Using Quantum ESPRESSO with PBEsol, we change the biaxial strain in the (111) plane for Si (diamond) until its Poisson's ratio lies within 0.0030 of 0.2168. Runs can be done only at -2, -1, 0, +1 and +2 %.

The run at 0 % comes first and returns 0.2284. Since one run cannot tell which way lowers the value, the next run is at +2 %, giving 0.2011.

The linear estimate from the last two runs is about +0.8 %, so the next run is at +1 %, the closest available setting: 0.2152. The result is close enough to 0.2168, and the search ends here.